To identify which of 8 crystals of space group P4mm reaches a formation energy of -0.7907 eV/atom, within 0.0900 eV/atom, the candidates are calculated in turn with SevenNet-l3i5 in SevenNet 0.13.0. The candidates are listed below together with their mean nearest-neighbour distance, taken from earlier calculations.

```json
[
  {"candidate": "Nb2V2SiGe", "mean nearest-neighbour distance (Å)": 2.579},
  {"candidate": "HfNbPb2O6", "mean nearest-neighbour distance (Å)": 2.165},
  {"candidate": "ZrTiNb2N4", "mean nearest-neighbour distance (Å)": 2.170},
  {"candidate": "CaZrO3", "mean nearest-neighbour distance (Å)": 2.107},
  {"candidate": "ZrSnO3", "mean nearest-neighbour distance (Å)": 2.122},
  {"candidate": "BaCaTi2O6", "mean nearest-neighbour distance (Å)": 2.051},
  {"candidate": "Al3NiRhRu", "mean nearest-neighbour distance (Å)": 2.565},
  {"candidate": "ZrTi2Pb3O9", "mean nearest-neighbour distance (Å)": 2.042}
]
```

Earlier results for crystals of space group P4mm show that a larger mean nearest-neighbour distance mostly goes with a higher formation energy. This is used to guide the choice.

1. BaCaTi2O6 is calculated first and yields -3.0884 eV/atom.
2. This is too low, so a crystal with a larger mean nearest-neighbour distance is taken next: Al3NiRhRu, with 2.565 Å. It gives -0.8456 eV/atom.

The target of -0.7907 eV/atom is met by Al3NiRhRu, with -0.8456 eV/atom, after two runs.